In this protocol the maximum gap near the Fermi level of 8 point defects in crystals that contain silicon is calculated one crystal after the other with LDA in CP2K 2026.2 until one of them reaches 0.40 eV within 0.03 eV. The following table lists the change in volume per atom of each candidate, as known from earlier calculations.

```
candidate   crystal structure                                          defect  change in volume (%)
SiGeO4                   Cmmm                      Sb-doped, cell of 24 atoms                 8.861
Si                       R-3m  12.5% P, −2% biaxial strain in the (111) plane                −1.008
SiPbC2                   P3m1                      Al-doped, cell of 48 atoms                 0.229
SiSn                      R3m                                        6.67% Sb                 0.521
Cu2HgSiSe4                I-4                       B-doped, cell of 32 atoms                −2.480
SiGe4                    C2/m                                        16.7% Ga                 0.448
Si2GeSn                   R3m                       B-doped, cell of 28 atoms                −3.031
Si4SnC5                  P3m1                      In-doped, cell of 40 atoms                −0.038
```

The choice of candidate follows a trend seen in earlier results for point defects in crystals that contain silicon: where the change in volume per atom is larger, the maximum gap near the Fermi level is mostly larger as well. As the first candidate we take B-doped Cu2HgSiSe4. Its maximum gap near the Fermi level comes out at 0.24 eV. To raise the value toward the target, a crystal with a larger change in volume per atom is chosen next: In-doped Si4SnC5, at −0.038 %, which gives 0.88 eV. From the last two results on a straight line, the target lies at about −1.870 % in change in volume per atom. The run on Si with 12.5% P (−1.008 %) gives 0.27 eV. In total, three runs were carried out, and the search ends without locating the wanted crystal. From the trend in the results and the guiding rule, its change in volume per atom ought to lie between −1.008 % and −0.038 %, but the remaining candidates all fall outside this window. The nearest value found belongs to Si with 12.5% P and amounts to 0.27 eV.